Which of 9 crystals of space group Amm2 has a maximum lasting d-shell moment of 1.4 μB, within 0.1 μB? You calculate the maximum lasting d-shell moment for one candidate at a time with PBEsol+DMFT in w2dynamics 1.1.5 on the bands of Quantum ESPRESSO 7.5. A separate PBEsol relaxation fixed the crystal structures before this step. DMFT describes the paramagnet at 600 K.

We start from known values. The next table gives the maximum instantaneous d-shell moment of each candidate from earlier work.

| candidate | max. instantaneous moment of a d shell (μB) |
|---|---|
| CsNbS3 | 1.65 |
| Zr2HfTiN2 | 1.50 |
| TiTaNbN3 | 1.57 |
| Al3Fe2Ni3 | 2.56 |
| CoCu | 1.66 |
| Co2NiPt | 1.71 |
| FeCo | 1.96 |
| CoRh | 1.68 |
| TaNbVN3 | 1.67 |

Past results for crystals of space group Amm2 guide the search. In these crystals a larger maximum instantaneous d-shell moment mostly means a larger maximum lasting d-shell moment.

First you compute TaNbVN3 and get 0.1 μB.

Since the value falls short of the target, FeCo comes next, with a larger maximum instantaneous d-shell moment of 1.96 μB. It gives 0.7 μB.

The value is too low. Next is Al3Fe2Ni3, whose maximum instantaneous d-shell moment of 2.56 μB is larger, and the result is 2.3 μB.

None of the untried candidates has a maximum instantaneous d-shell moment between 1.96 μB and 2.56 μB, the range that the results and the search rule point to. The search therefore ends without a match after three runs. The closest value comes from FeCo: 0.7 μB.